LuY2ClO4 (P4/mmm): finding the pressure that gives the wanted mean nearest-neighbour distance

The task is to find the pressure that brings the mean nearest-neighbour distance of LuY2ClO4 (P4/mmm) to 2.26 Å, within 0.01 Å. Calculations with PET-OMAD-S in UPET 0.3.1 answer it. At present the workflow accepts just the settings 0, 3, 6 and 9 GPa.

Our first run uses 6 GPa and returns 2.28 Å.

The result so far is too high. Since pressure usually brings the atoms closer together, the search moves to 9 GPa, which gives 2.26 Å.

This is within the tolerance, so the search ends.